Task: find the pressure at which the effective hole mass of H4C8N (P-1) reaches 2.04 mₑ, within 0.06 mₑ. Calculations with rVV10 in the unnamed plane-wave code answer this. Runs are possible only at 0, 1, 2, 3 and 4 GPa.

A first calculation at 0 GPa yields 2.95 mₑ. The first run already used a setting at the end of the range, and its value came out too high. That leaves only the settings on one side of it, so the next run uses 1 GPa. It gives 2.35 mₑ. Continuing in the same direction to 2 GPa gives 2.06 mₑ. The target is met within the tolerance, which ends the search.